The target is a Young's modulus of 250 GPa, with a tolerance of 7 GPa. There are 13 crystals of space group P4/mmm to choose from. Each Young's modulus comes from a SevenNet-0 calculation in SevenNet 0.13.0. Previously calculated values of the mean nearest-neighbour distance are shown below. Each row is one candidate.

```
candidate   mean nearest-neighbour distance (Å)
La2ScTiO6                                2.1457
Mn5Ni4Pt                                 2.5411
ZrHfCd2O6                                2.2247
Co6PdPt                                  2.5755
K2NbVO6                                  2.1121
Ca2TaSnO6                                2.1897
ZrHf2NbN4                                2.2117
Ba2TiTaO6                                2.1894
Sc4AlGaN6                                2.1343
LaGa2BiO6                                2.1144
TiAl2Ag                                  2.8140
TiPd                                     2.7927
ZnAlFe2Co4                               2.4779
```

Among crystals of space group P4/mmm, a larger mean nearest-neighbour distance usually goes with a lower Young's modulus. The search uses this to pick the next candidate.

Candidate one is TiPd. Its calculated Young's modulus is 52 GPa. This is too low. So a crystal with a smaller mean nearest-neighbour distance is next: La2ScTiO6, with 2.1457 Å. It gives 142 GPa. The value falls short of the target. The search moves to a smaller mean nearest-neighbour distance. LaGa2BiO6 has 2.1144 Å and gives 210 GPa. The result is below the target. The next candidate should have a smaller mean nearest-neighbour distance. That is K2NbVO6, at 2.1121 Å, which gives 250 GPa. This matches the target of 250 GPa within the tolerance. The search ends with this crystal.